### Finding the biaxial strain in the (0001) plane at which CsHgAs3O6 (R3) has the wanted density

At which biaxial strain in the (0001) plane does CsHgAs3O6 (R3) reach a density of 4.796 g/cm³, within 0.010 g/cm³? We settle this with PBEsol calculations done in VASP. The calculations can be done at -1, 0, +1 and +2 % and at no other settings.

The first run, at +1 %, gives 4.870 g/cm³. Our current value was too high. Physics helps here: stretching a crystal usually lowers its density. That fixes the side of the next setting, +2 %, and the run there gave 4.800 g/cm³. This result is inside the tolerance, so the search is complete.